**AlGa2PN2 (P3m1): biaxial strain in the (0001) plane required for a given mean nearest-neighbour distance**

Objective: a mean nearest-neighbour distance of 1.996 Å ± 0.001 Å for AlGa2PN2 (P3m1), reached by adjusting the biaxial strain in the (0001) plane. Method: PET-MAD-S 1.6, run in UPET 0.3.1. The search is confined to -1.5, -0.75, 0, +0.75 and +1.5 %, since runs are possible at these settings only.

Starting at 0 %, the result is 1.998 Å. The result so far is too high, and stretching a crystal usually moves its atoms apart. On that basis the search continues with −1.5 %, which returns 1.994 Å. A straight line through the two latest points meets the target near −0.75 %, so −0.75 % is chosen. Result: 1.996 Å. This agrees with the target within tolerance, which ends the search.